# Finding the biaxial strain in the (0001) plane that gives SrSb2O6 (P-31m) the volume per atom we want

This example shows how to search for the biaxial strain in the (0001) plane that brings the volume per atom of SrSb2O6 (P-31m) to 15.20 Å³, within 0.03 Å³. Each run is a PBE+D3(BJ) calculation in CP2K 2026.2. Only the following settings are available for the runs: -1.5, 0, +1.5 and +3 %.

We begin at 0 %, which gives 15.01 Å³.

With the value currently too low, we can use the fact that stretching a crystal usually gives it more volume. This points us to +3 %, which gives 15.43 Å³.

The last two runs define a straight line, which crosses the target near +1.4 %. The closest setting on offer is +1.5 %. It gives 15.22 Å³.

That is close enough. The answer is +1.5 %, giving 15.22 Å³, found in three runs.